For HfSn3O8 (Pmmm) we search for the biaxial strain in the (010) plane that gives a volume per atom of 13.357 Å³ within 0.060 Å³. Each run is a PBE calculation in SIESTA. Only 0, +1.5, +3 and +4.5 % are available as settings for a run.

Starting point: +3 %, which gives 13.501 Å³. The value so far is too high. Since stretching a crystal usually gives it more volume, the next setting to try is +1.5 %, which gives 13.183 Å³. We stop here with no setting that works. The results for +1.5 % and +3 % lie on either side of 13.357 Å³, and these two settings are next to each other, so there is nothing in between to try. Neither is within the tolerance. The closest is +3 %, giving 13.501 Å³, and a straight line between the two results crosses the target at about +2.3 %.